For HfO2 (I4_1/amd), the in-plane stress depends on biaxial strain in the (001) plane. The aim is a value of −1.554 GPa, within 0.300 GPa. The calculations are done with r2SCAN in VASP. The settings at which a calculation may be performed are restricted to -1, -0.5, +0.5 and +1 %.

The search begins at +0.5 %. There the value is 1.534 GPa. So far the result was too high. It is known that more stretching needs more tensile stress. That pointed to −1 % as the next setting. The run gave −3.154 GPa.

A straight line through the last two runs reaches the target at about −0.49 %. The nearest available setting is −0.5 %. It gives −1.626 GPa. This result is within the tolerance. In total the search used three runs.